For TiN (rock salt), we look for the strain along [110] under uniaxial stress that gives a volume per atom of 9.12 Å³ within 0.01 Å³, using PBEsol calculations in the unnamed code. Runs are possible only at -3.6, -2.4, -1.2 and 0 %, and the search therefore stays within this set.

At 0 %, the first calculation yields 9.29 Å³.

The current value is too high. Since stretching a crystal usually gives it more volume, the search moves to −1.2 %, which gives 9.23 Å³.

From a linear estimate through the last two points, the target lies at about −3.4 %. At the nearest setting, −3.6 %, we find 9.12 Å³.

The value falls within the tolerance. We stop the search.